At which biaxial strain in the (10-10) plane does the mean nearest-neighbour distance of AlGa2Sb3 (P3m1) reach 2.6528 Å, within 0.0008 Å? This is answered with PBEsol calculations in VASP. Runs are available only at -1, 0, +1 and +2 %.

The first run, at +1 %, gives 2.6551 Å. The last result was too high. Given that stretching a crystal usually moves its atoms apart, 0 % is chosen next. It yields 2.6511 Å. Result: no suitable setting. The target, 2.6528 Å, is bracketed by 0 % and +1 %, which are adjacent among the available settings. Neither is within tolerance. The nearest value, 2.6511 Å, comes from 0 %. Interpolating linearly gives about +0.4 %.